# AlBP2 (Pm): strain along [001] under uniaxial stress required for a given minimum direct gap

For AlBP2 (Pm), which strain along [001] under uniaxial stress gives a minimum direct gap of 1.46 eV within 0.01 eV? Calculations with mBJ in VASP decide. The geometries used here come from a relaxation with PBE. Only the settings -1, -0.5, 0, +0.5 and +1 % are available for calculation.

At 0 %, the first run gives 1.43 eV. Below the target, with no direction known from a single run. Run 2, at +1 %: 1.35 eV. Estimate (straight line, last two runs): -0.38 %. Available setting closest to it: -0.5 %, with 1.46 eV. The target is 1.46 eV, and this result is within the tolerance. Total: three runs.

Table of runs, in the order performed:

```json
[
  {"strain (%)": 0, "minimum direct gap (eV)": 1.43},
  {"strain (%)": 1, "minimum direct gap (eV)": 1.35},
  {"strain (%)": -0.5, "minimum direct gap (eV)": 1.46}
]
```